# Finding a crystal with the wanted formation energy among crystals that contain mercury

Using SevenNet-0 in SevenNet 0.13.0, we go through 11 crystals that contain mercury one at a time, looking for a formation energy of −0.29 eV/atom within 0.02 eV/atom. Here are the candidates with their known mean atomic mass:

| candidate | mean atomic mass (u) |
|---|---|
| Zn2HgSeS2 (P3m1) | 79.07 |
| Be7HgTe2S6 (P3m1) | 44.45 |
| Cu2HgSnS4 (Pmn2_1) | 71.83 |
| Ca2CrHgS4 (P4/mmm) | 57.62 |
| CuAgHgSnSe4 (Ama2) | 100.83 |
| HgSn3Te3Se (Amm2) | 127.31 |
| LiHg3 (P6_3/mmc) | 152.18 |
| Cd10Hg2Te10SeS (P1) | 121.35 |
| Hg2TeSe (P3m1) | 151.94 |
| ZnHg2S3 (P3m1) | 93.79 |
| Hg2TeSe (P4/mmm) | 151.94 |

Among crystals that contain mercury, a higher mean atomic mass mostly goes with a higher formation energy, according to earlier results. That helps us pick the next candidate.

Starting with Hg2TeSe (P4/mmm), we get −0.04 eV/atom.

Above the target, so we choose Cd10Hg2Te10SeS, whose mean atomic mass of 121.35 u is lower, and obtain −0.45 eV/atom.

A straight line through the last two results puts the target at a mean atomic mass of about 133.29 u. Of those left, HgSn3Te3Se comes nearest (127.31 u), and it gives −0.29 eV/atom.

So this is the crystal we wanted, and the search ends here.